Searching crystals of space group P3m1 that contain nitrogen for a given minimum direct gap

The task is to pick from 11 crystals of space group P3m1 that contain nitrogen the one whose minimum direct gap comes within 0.1 eV of 1.4 eV. Calculations with LDA in Quantum ESPRESSO 7.5 are run for one candidate at a time. For each candidate, the formation energy has been calculated before, and we gather these values in the table below.

```
candidate,formation energy (eV/atom)
MgGeN2,-0.67
ScAl2InN4,-1.34
YScInN3,-1.45
B3AsPN,-0.13
YScGaN3,-1.50
ScInN2,-1.08
Y2Al3GaN6,-1.34
YInN2,-0.99
Sc2Al3GaN6,-1.57
YScN2,-1.99
InBN2,-0.16
```

For crystals of space group P3m1 that contain nitrogen, earlier results indicate that formation energy and minimum direct gap mostly run against each other. A higher formation energy tends to mean a smaller value of minimum direct gap, and we let this steer the search.

1. We start with B3AsPN, for which the calculation gives 0.4 eV.
2. We are below the target and therefore move to a lower formation energy. For ScInN2, at -1.08 eV/atom, we find 1.6 eV.
3. Joining the last two results by a straight line, we expect the target near a formation energy of -0.92 eV/atom. The closest remaining candidate is YInN2, at -0.99 eV/atom, which yields 0.7 eV.

Having completed three runs, we can state the outcome of the exercise. The rule of the search, read against the results obtained, requires a formation energy between -1.08 eV/atom and -0.99 eV/atom if the crystal is to reach 1.4 eV. Since none of the remaining candidates has a formation energy in that range, the search stops here without a match, the nearest result being 1.6 eV for ScInN2.